Screening crystals that contain silicon for density of states near the Fermi level

Exercise: which of 12 crystals that contain silicon has a density of states near the Fermi level of 0.16 states/eV per atom, within 0.02 states/eV per atom? The density of states near the Fermi level is calculated one candidate at a time with revPBE in GPAW. The crystal structures were relaxed beforehand with LDA. For all candidates, the mean atomic mass is available beforehand:

```
candidate	mean atomic mass (u)
Si2Ge3C (Imm2)	47.7
CoNiPtSi6 (Imm2)	53.5
Al2PdSi2 (P-3m1)	43.3
TaVSi2 (Pmmm)	72.0
Tl2PdSi2 (P-3m1)	114.3
CoNiRuSi6 (Imm2)	43.0
CoNiIrSi6 (Imm2)	53.2
Hf2Si (I4/mcm)	128.4
Pd2Si (P6_3/mmc)	80.3
Ni2Si (P6_3/mmc)	48.5
Si3GeSnC3 (P3m1)	39.0
CoNiSi4 (R-3m)	38.3
```

In earlier results for crystals that contain silicon, crystals with a higher mean atomic mass mostly have a higher density of states near the Fermi level. This rule, which applies to crystals that contain silicon, directs the search.

1. A first calculation, for Tl2PdSi2, yields a density of states near the Fermi level of 0.34 states/eV per atom.
2. The result exceeds the target. We therefore choose Pd2Si, whose mean atomic mass is lower (80.3 u), and obtain 0.44 states/eV per atom.
3. The rule of thumb fails for Pd2Si: its result is further from the target. The mean atomic mass does not account for everything, so the search goes on. Because the result is too high, we choose CoNiSi4 next, whose mean atomic mass of 38.3 u is lower. Its value is 0.17 states/eV per atom.

Since this agrees with the target 0.16 states/eV per atom, the crystal sought has been found.